Runs with PBEsol in VASP 6.6.1 are used to determine the biaxial strain in the (0001) plane at which LaRu3As2 (P6/mmm) has a strain normal to the plane of 0.94 %, within 0.10 %. Results can only be obtained for -1.6, -0.8, +0.8 and +1.6 %.

At +0.8 %, the first calculation gives -0.69 %.
At this stage the result is too low. It is known that a crystal that is stretched in a plane usually gets thinner across it, so the search moved to -1.6 %, which gave 1.27 %.
Since the target falls between the values at -1.6 % and +0.8 %, -0.8 % is tried next. It gives 0.66 %.
Neither -1.6 % nor -0.8 % gives a result within the tolerance, although the target, 0.94 %, lies between them. The closer of the pair is -0.8 %, at 0.66 %. Interpolating linearly between them gives an estimate of about -1.17 %.